From a set of 12 crystals that contain antimony, a crystal with a bulk modulus of 133 GPa is sought, with a tolerance of 4 GPa. The bulk modulus is computed for one candidate at a time using PBEsol in VASP 6.6.1. Earlier calculations provide the mean nearest-neighbour distance for every candidate, as summarised in the following table.

```
candidate	mean nearest-neighbour distance (Å)
Cu3SbTe4 (I-42m)	2.57
InB2Sb2As (Imm2)	2.24
Cu2SnSb (P-6m2)	2.60
La4Bi3Sb (Pm-3m)	3.26
NaSbTe2 (R-3m)	3.10
Al6Sb5As (P31m)	2.58
Ga4SbN3 (P-43m)	2.10
Sb2TeSeS (P2_1/m)	2.75
LiMgSb (P6_3mc)	2.85
Al3SbAs3P (Pm)	2.46
K3Sb (P6_3/mmc)	3.51
YSbO4 (I4_1/amd)	1.95
```

Earlier results for crystals that contain antimony show that those with a larger mean nearest-neighbour distance mostly have a lower bulk modulus. This relation is used to guide the choice of candidates. The search begins with Cu2SnSb. Its bulk modulus is calculated to be 93 GPa. Since the result falls short of the target, the next candidate should have a smaller mean nearest-neighbour distance. Ga4SbN3, at 2.10 Å, is selected and yields 118 GPa. This is too low, so a crystal with a smaller mean nearest-neighbour distance is chosen next: YSbO4, with a mean nearest-neighbour distance of 1.95 Å. It gives 131 GPa. This is the crystal that was sought, and the search concludes here.